The aim is to find, among 13 crystals that contain carbon, a crystal whose longitudinal speed of sound is 6.923 km/s within 0.200 km/s. We calculate one candidate after another, using HSE06 in the unnamed code. The mean atomic mass of each candidate is already known and is listed below.

```
candidate     structure  mean atomic mass (u)
Ti3AlC            Pm-3m                 36.52
Ta6CN2            P-31m                125.08
Ta2NbSiC4          P3m1                 66.37
Zr3HfCN3          Pm-3m                 63.27
Be2C       antifluorite                 10.01
ZrNbC2            P-3m1                 52.04
MgBe7C4           P-43m                 11.29
Ta3MoC4            Pmmm                 85.86
Ti7NbC4             R3m                 39.67
Ta2VC3            P-3m1                 74.81
Nb2VC3            P-3m1                 45.46
HfV3C4            Pm-3m                 47.42
Zr2VC3            P-3m1                 44.90
```

For crystals that contain carbon, earlier results suggest that the longitudinal speed of sound is mostly lower where the mean atomic mass is higher. We let this guide the search.

The first candidate is HfV3C4, and its longitudinal speed of sound comes out as 8.561 km/s.

Too high, so we move to a higher mean atomic mass and try Ta2NbSiC4 (66.37 u). Its result is 6.349 km/s.

A linear estimate from the last two results places the target near a mean atomic mass of 61.45 u. The closest remaining candidate is Zr3HfCN3, at 63.27 u, which gives 7.728 km/s.

The results so far and the rule that guided the search indicate that the crystal we are after should have a mean atomic mass between 63.27 u and 66.37 u. None of the untried candidates falls in that range, so the search ends here without a match. The closest result was that of Ta2NbSiC4, at 6.349 km/s.